Biaxial strain in the (0001) plane as a handle on the volume per atom of VSbSe4 (P-6m2)

For VSbSe4 (P-6m2), the task is to tune the biaxial strain in the (0001) plane until the volume per atom is 21.61 Å³ to within 0.05 Å³. The calculations were done with PBE+D3(BJ) in VASP. Keep in mind that runs are only possible at -2, -1, 0, +1 and +2 %, so the answer has to be one of those settings.

The first run, at 0 %, gives 22.27 Å³. The current value is too high, and stretching a crystal usually gives it more volume. That makes −1 % the sensible next step. It gave 21.95 Å³. Drawing a straight line through the last two results puts the target at roughly −2.1 %. The closest available setting, −2 %, gives 21.64 Å³. That sits within the tolerance of the target, so no further runs are needed. Total: three runs.